The task: find, among 12 crystals that contain gallium, one with a shear modulus of 25.60 GPa, to within 2.00 GPa. Each candidate is calculated separately with PET-OMAD-S in UPET 0.3.1. The table lists the formation energy for each candidate. These values come from earlier calculations.

\begin{tabular}{lr}
\hline
candidate & formation energy (eV/atom) \\
\hline
AlGa2In2As3P2 (Cm) & -0.299 \\
Y2GaSn2As (Amm2) & -0.689 \\
Al2Ga3As3P2 (Cm) & -0.394 \\
Al2GaN3 (P3m1) & -1.182 \\
AlGa2SbP2 (I-4m2) & -0.315 \\
GaBi (zinc blende) & 0.057 \\
ScAl3Ga2N6 (P3m1) & -1.204 \\
Ga4In3As5N2 (R3m) & -0.065 \\
Ga2In4Sb5P (P3m1) & -0.082 \\
GaIn3As3N (Pmm2) & -0.066 \\
Al3Ga2SbAs2P2 (Cm) & -0.348 \\
Ga3InSb4 (P-43m) & -0.101 \\
\hline
\end{tabular}

For crystals that contain gallium, a higher formation energy mostly means a lower shear modulus. We use this to choose the next candidate. For Ga4In3As5N2, the first candidate, the shear modulus is 20.90 GPa. Since the result is too low, we choose a crystal with a lower formation energy. This is Ga3InSb4, at −0.101 eV/atom. Its result is 25.10 GPa. That matches the target. The search stops here.